Picking a crystal by density of states near the Fermi level from among crystals that contain tantalum

Our goal is to find, among 15 crystals that contain tantalum, a crystal with a density of states near the Fermi level of 0.59 states/eV per atom, to within 0.04 states/eV per atom. The density of states near the Fermi level is calculated with PBE in FLEUR MaX-R8.1, one candidate at a time. The geometry of each crystal comes from an earlier relaxation with PBEsol.

Here is the mean atomic mass of each candidate, known before the search starts.

| candidate | structure | mean atomic mass (u) |
|---|---|---|
| ZrTaZnPd | P4mm | 111 |
| TaCo2Rh | P4/mmm | 100 |
| Ta2NbC3 | Immm | 82 |
| TiTa2NbC4 | Cm | 69 |
| Ta3NbC4 | P4/mmm | 85 |
| TaW2Mo | P4mm | 161 |
| TiTaAl3Co3 | Pmm2 | 61 |
| HfTa3C4 | I4/mmm | 96 |
| TiTa2VB4 | P2/m | 63 |
| TaMnB4 | R3m | 47 |
| TiTaW2 | P4/mmm | 149 |
| TaC | P-62m | 96 |
| TaSiSn | P3_212 | 109 |
| Ta3Cu | Cu3Au type | 152 |
| TiTaRu2 | Pmma | 108 |

Earlier results for crystals that contain tantalum show that those with a higher mean atomic mass mostly have a higher density of states near the Fermi level, and we use this to guide the choice.

First up is Ta3NbC4, with a density of states near the Fermi level of 0.31 states/eV per atom.

This is below the target. The next crystal is ZrTaZnPd, whose mean atomic mass of 111 u is higher. It gives 0.98 states/eV per atom.

The result exceeds the target. The next choice, TaC, has a lower mean atomic mass of 96 u and gives 0.59 states/eV per atom.

That settles it: this is the crystal we were looking for, found after three runs.